Our target is an elastic constant C44 of 70 GPa, within 2 GPa, among 11 crystals of space group F-43m that contain platinum. The elastic constant C44 is calculated one crystal at a time with MACE-MPA-0 in MACE.

Earlier calculations give us the mean nearest-neighbour distance of every candidate, listed below.

<table>
<tr><th>candidate</th><th>mean nearest-neighbour distance (Å)</th></tr>
<tr><td>TiAlCuPt</td><td>2.6643</td></tr>
<tr><td>MnGaNiPt</td><td>2.6195</td></tr>
<tr><td>LiGaAgPt</td><td>2.7219</td></tr>
<tr><td>Fe2PtSi</td><td>2.5569</td></tr>
<tr><td>AuPdPtSn</td><td>2.8366</td></tr>
<tr><td>CdPtRhBi</td><td>2.9261</td></tr>
<tr><td>ScInPdPt</td><td>2.8551</td></tr>
<tr><td>MnGaFePt</td><td>2.6157</td></tr>
<tr><td>LiCdPtSn</td><td>2.8539</td></tr>
<tr><td>Mn2PdPt</td><td>2.6947</td></tr>
<tr><td>MnGaAgPt</td><td>2.7294</td></tr>
</table>

The choice is guided by earlier results for crystals of space group F-43m that contain platinum, in which those with a larger mean nearest-neighbour distance mostly have a lower elastic constant C44.

We begin with AuPdPtSn, which gives 51 GPa. The value is too low. Going to a smaller mean nearest-neighbour distance, the next candidate is MnGaAgPt at 2.7294 Å, giving 64 GPa. Going by a straight line through the last two points, a mean nearest-neighbour distance of about 2.6799 Å should hit the target. The nearest candidate left is Mn2PdPt (2.6947 Å), giving 71 GPa. Close enough to 70 GPa. This crystal is the one we were after.